For NbVZn6 (P4/mmm), the biaxial strain in the (001) plane was sought at which the mean nearest-neighbour distance equals 2.6994 Å, within 0.0010 Å. The answer was obtained from PBE calculations in GPAW 26.7.0. No runs can be made at settings other than -1.5, 0, +1.5 and +3 %.

The search was started at 0 %, where 2.7107 Å was obtained. It is known that stretching a crystal usually moves its atoms apart. With the current value too high, the search was therefore moved to -1.5 %, where 2.6997 Å was found. This lies within the tolerance, and the search was stopped after two runs.